### Looking through crystals of three elements for the right minimum direct gap

The aim here is to find, among 12 crystals of three elements, one with a minimum direct gap of 0.7 eV to within 0.1 eV. Each candidate gets its own GLLB-SC calculation in GPAW 26.7.0, one after the other. All geometries come from an earlier relaxation with PBEsol.

Below is the mean atomic mass for every candidate, known before the search starts.

| candidate | mean atomic mass (u) |
|---|---|
| AgNO3 (R-3c) | 34 |
| YInN2 (P-3m1) | 58 |
| ScCuS2 (P3m1) | 43 |
| Rb2Sn2O3 (R-3m) | 65 |
| Mg2HgS3 (P3m1) | 58 |
| MgSnO3 (R-3) | 38 |
| MgZn3S4 (Pm) | 44 |
| Ga3AsP2 (Imm2) | 58 |
| Sc3InN4 (Cmmm) | 38 |
| Al2InSb3 (P3m1) | 89 |
| Al2InSb3 (I-4m2) | 89 |
| CsSnBr3 (cubic perovskite) | 98 |

Earlier results for crystals of three elements show that those with a higher mean atomic mass mostly have a smaller minimum direct gap. We use this to guide the choice.

First up is Sc3InN4, with a minimum direct gap of 2.4 eV. Too high. Going to a higher mean atomic mass, we tried YInN2 (58 u) and got 2.1 eV. The value is too high, so we went for Al2InSb3 (P3m1), which has a higher mean atomic mass of 89 u. It gives 1.5 eV. That is too high, so we moved to a crystal with a higher mean atomic mass: CsSnBr3, at 98 u. It gives 0.7 eV. This crystal meets the target of 0.7 eV, which completes the search.